Among 15 crystals that contain nickel, one with a maximum zone-centre phonon frequency without LO shift of 202.96 cm⁻¹, within 10.00 cm⁻¹, was sought. Each candidate was calculated in turn with PBEsol in the unnamed plane-wave code.

For each candidate the mean nearest-neighbour distance was known from earlier calculations, as listed in the following table.

```json
[
  {"candidate": "Al4Ni3Ag (Cmmm)", "mean nearest-neighbour distance (Å)": 2.5225},
  {"candidate": "LaNiBP (P4/nmm)", "mean nearest-neighbour distance (Å)": 2.2193},
  {"candidate": "InNi2BiO6 (R3)", "mean nearest-neighbour distance (Å)": 1.9937},
  {"candidate": "NiRu (P4/mmm)", "mean nearest-neighbour distance (Å)": 2.5588},
  {"candidate": "NiCu2Pt (I4/mmm)", "mean nearest-neighbour distance (Å)": 2.5682},
  {"candidate": "Ni2Cu7 (P-31m)", "mean nearest-neighbour distance (Å)": 2.4911},
  {"candidate": "NiAs (NiAs type)", "mean nearest-neighbour distance (Å)": 2.4176},
  {"candidate": "Y2Ni3S2 (R-3m)", "mean nearest-neighbour distance (Å)": 2.3468},
  {"candidate": "Ti2NiPdSi4 (Pm)", "mean nearest-neighbour distance (Å)": 2.4030},
  {"candidate": "In6Ni (P4/mmm)", "mean nearest-neighbour distance (Å)": 2.8111},
  {"candidate": "NiIrGe (P4/nmm)", "mean nearest-neighbour distance (Å)": 2.3886},
  {"candidate": "NiPbC (half-Heusler)", "mean nearest-neighbour distance (Å)": 2.4563},
  {"candidate": "CrNiSe2 (P-3m1)", "mean nearest-neighbour distance (Å)": 2.4856},
  {"candidate": "Ni3O (P6_322)", "mean nearest-neighbour distance (Å)": 1.9300},
  {"candidate": "In2Ni (I4/mcm)", "mean nearest-neighbour distance (Å)": 2.7011}
]
```

Earlier results for crystals that contain nickel showed that those with a larger mean nearest-neighbour distance mostly had a lower maximum zone-centre phonon frequency without LO shift. This guided the choice of candidates.

1. The calculation for Y2Ni3S2, taken first, gave 358.68 cm⁻¹.
2. Too high, so the search moved to a larger mean nearest-neighbour distance, choosing NiRu at 2.5588 Å. It gave 241.43 cm⁻¹.
3. From the last two results, a linear estimate placed the target near a mean nearest-neighbour distance of 2.6284 Å. The candidate closest to this, NiCu2Pt with 2.5682 Å, gave 253.71 cm⁻¹.
4. With NiCu2Pt, the result moved away from the target despite its mean nearest-neighbour distance. The rule of thumb did not hold here, and the search went on. Since the value exceeded the target, In2Ni, with its larger mean nearest-neighbour distance of 2.7011 Å, was taken next, giving 207.28 cm⁻¹.

This crystal met the target within the tolerance, so the search ended here.